We want a crystal among 12 crystals of three elements whose band gap is 2.027 eV to within 0.060 eV. Each candidate is calculated separately with B3LYP in PySCF. Before these calculations, the structures were relaxed with PBE+D3(BJ). The table lists the known mean atomic mass of every candidate.

| candidate | structure | mean atomic mass (u) |
|---|---|---|
| CuBiCl4 | C2/m | 69.1 |
| HfSeS | P2/m | 96.5 |
| WSeS | P-3m1 | 98.3 |
| Cd2AsI | P3m1 | 106.7 |
| AlB3N4 | Pmm2 | 14.4 |
| In2TeSe | R3m | 109.1 |
| Sn2Se3S | P3m1 | 84.4 |
| Zr2Se3S | P3m1 | 75.2 |
| MoTeSe | R3m | 100.8 |
| AlInS3 | Cm | 47.6 |
| SnSeS | P2/m | 76.6 |
| Hf2Se3S | P3m1 | 104.3 |

In earlier results on crystals of three elements, the band gap was mostly smaller for those with a higher mean atomic mass. This trend guides the choice.

We begin with WSeS. Its band gap comes out as 1.713 eV. The value is too low. Moving to a lower mean atomic mass, we take Sn2Se3S, whose mean atomic mass is 84.4 u, and obtain 1.601 eV. Contrary to what its mean atomic mass suggests, the value for Sn2Se3S moved away from the target. Factors other than the mean atomic mass matter, and the search goes on. Since the value falls short of the target, we pick CuBiCl4, with a lower mean atomic mass of 69.1 u. Its result is 1.994 eV. This crystal is the match, and the search concludes.